Which biaxial strain in the (11-20) plane gives SiO2 (P6_222) the wanted in-plane stress

We searched for the biaxial strain in the (11-20) plane that gave SiO2 (P6_222) an in-plane stress of -3.810 GPa, within 0.400 GPa. The calculations used PBE in GPAW. We could run the calculations at -2, -1, +1 and +2 % and at no other settings.

The search began at -1 %, which gave -2.009 GPa. We had a value that was too high. The physics was clear: more stretching needs more tensile stress. So -2 % came next. Its result was -3.992 GPa. The result was close enough to the target of -3.810 GPa. The search ended after two runs.